We determine, through calculations with SevenNet-0+D3(BJ) in SevenNet 0.13.0, the strain along [0001] under uniaxial stress at which the density of LaLuY2O6 (P3m1) equals 6.966 g/cm³ within 0.007 g/cm³. Because the runs could be performed only at 0, +1.5, +3 and +4.5 %, the search for the wanted value is restricted to these settings.

The search opens with a run at 0 %, which gives 7.011 g/cm³. The value so far was too high. Because stretching a crystal usually lowers its density, the next run used +3 %, which gave 6.916 g/cm³. Drawing a straight line through the last two results places the target near +1.4 %. The run at +1.5 %, the nearest possible setting, gives 6.964 g/cm³. This lies within the tolerance, so the search ends here.

All of these runs are collected in the following table in the order in which they were carried out.

```
strain (%)  density (g/cm³)
0                     7.011
3                     6.916
1.5                   6.964
```